**Tuning the mean nearest-neighbour distance of WSi2 (I4/mmm) through the biaxial strain in the (001) plane**

Which biaxial strain in the (001) plane brings the mean nearest-neighbour distance of WSi2 (I4/mmm) to 2.5569 Å, give or take 0.0040 Å? Runs with PET-MAD-S 1.6 in UPET settle it. The available runs cover -3.6, -2.4, -1.2 and 0 % and nothing in between.

The search opens at 0 %, where the result is 2.5958 Å. The value so far is too high. Since stretching a crystal usually moves its atoms apart, the next setting to try is −2.4 %, which gives 2.5646 Å. Since the last step helped but fell short, the next run is at −3.6 %, further in the same direction. It returns 2.5453 Å. No setting reaches the target of 2.5569 Å. It lies between the results for the neighbouring settings −3.6 % and −2.4 %, but neither is within the tolerance. The closer of the two is −2.4 %, with 2.5646 Å, and a straight line between the two results meets the target at about −2.9 %.